The question was which of 12 crystals of three elements had an effective hole mass of 1.06 mₑ, within 0.07 mₑ. It was answered by mBJ calculations in VASP 6.6.1, one candidate after another. The crystal structures had been relaxed with r2SCAN before these calculations.

The band gap of each candidate was known from earlier calculations and is listed below.

| candidate | band gap (eV) |
|---|---|
| Ag2SO4 (Fddd) | 3.4 |
| HgCdTe2 (P3m1) | 0.6 |
| Sn2Pb3O7 (Cmcm) | 3.0 |
| ScPdAs (half-Heusler) | 0.5 |
| Na4HgAs2 (R-3m) | 1.7 |
| CdPb2Te3 (P-3m1) | 0.6 |
| ZrSnO3 (P4mm) | 2.1 |
| InAlSb2 (R3m) | 1.0 |
| Cd5Se4S (R3m) | 1.9 |
| ZrAl2O5 (Cmcm) | 5.8 |
| TlGeI3 (R3m) | 1.2 |
| Al2TeSe4 (I4/m) | 1.9 |

Among crystals of three elements, a larger band gap mostly went with a larger effective hole mass in earlier results, and the search made use of this.

The first candidate was Sn2Pb3O7, with an effective hole mass of 2.60 mₑ. Since the value was too high, HgCdTe2 was calculated next, as its band gap of 0.6 eV was smaller. The result was 0.18 mₑ. A linear estimate from the last two results placed the target near a band gap of 1.5 eV. The closest remaining candidate was Na4HgAs2, at 1.7 eV, which gave 0.96 mₑ. The result was below the target, and the next candidate was chosen with a larger band gap. This was Al2TeSe4 (1.9 eV), which gave 1.11 mₑ. With this, the crystal matching 1.06 mₑ had been found, after four runs.